## Selecting from crystals of three elements by minimum direct gap

The task is to find, among 12 crystals of three elements, a crystal whose minimum direct gap is 3.206 eV, to within 0.200 eV. Each candidate is calculated in turn with LDA in CP2K 2026.2. These calculations start from structures that had been relaxed with r2SCAN+D3(BJ), not with the method used for the values themselves. We start from the mean atomic mass, which is known for all candidates. It is listed here:

```
candidate	structure	mean atomic mass (u)
AlB5N6	P-6m2	14
MgGeO3	Pnma	29
Bi3SbTe6	Pm	151
ZnH6C2	P2_1/c	11
C4S3Cl4	P-1	26
GeBiTe3	P-31m	133
CdH6C2	P2_1/c	16
MoTeS	R3m	85
Al4Se3S	P3m1	47
In2Ge4O11	P-1	41
H8C9O	P2_1/c	7
ScHO2	Cmc2_1	19
```

Since earlier results for crystals of three elements show that a higher mean atomic mass mostly goes with a smaller minimum direct gap, we can use the mean atomic mass to guide the choice.

The search starts with ScHO2, which gives 4.344 eV. This is above the target. A higher mean atomic mass should help. Al4Se3S has a mean atomic mass of 47 u, and its result is 1.922 eV. A straight line through the last two results puts the target at a mean atomic mass of about 32 u. Of the remaining candidates, MgGeO3 comes nearest, with 29 u, and gives 3.147 eV. Since the result lies within the tolerance of the target, this is the crystal we were searching for.